Using SevenNet-l3i5 in SevenNet, we calculate the Young's modulus of 15 crystals of three elements one by one until we find a value within 9.00 GPa of 94.00 GPa. For each candidate we already have the volume per atom from previous calculations, as listed here:

\begin{tabular}{lrr}
\hline
candidate & structure & volume per atom (Å³) \\
\hline
AlFe2Mo & Heusler & 12.5 \\
HfTaSi & Fmmm & 17.4 \\
KPbF3 & cubic perovskite & 22.7 \\
Si4Ge3C & P-43m & 18.7 \\
Fe7NiB4 & Amm2 & 9.0 \\
Ir3RuO8 & Cmmm & 11.0 \\
SrCaH4 & Pmn2\_1 & 13.4 \\
ScAgO2 & R-3m & 14.2 \\
Nb4Ni3P8 & P-4m2 & 13.8 \\
CrMoC2 & R-3m & 9.6 \\
ZnSn3O4 & Pm-3m & 15.2 \\
Cs4KF5 & C2/m & 27.0 \\
Zr4AlN3 & P6\_3/mmc & 14.5 \\
NaCuF2 & P4/mmm & 12.1 \\
VMo2Si6 & Fmmm & 13.4 \\
\hline
\end{tabular}

We rely on a trend seen earlier for crystals of three elements: where the volume per atom is larger, the Young's modulus is mostly lower. This helps decide which candidate comes next. Run 1: Zr4AlN3, giving 204.10 GPa. To bring the value down toward the target, we try a larger volume per atom. KPbF3, at 22.7 Å³, gives 43.18 GPa. A straight line through the last two results suggests a volume per atom near 20.1 Å³. Si4Ge3C, at 18.7 Å³, is the nearest remaining candidate and yields 97.00 GPa. This is close enough to the target, and the search among the candidates ends here after three runs.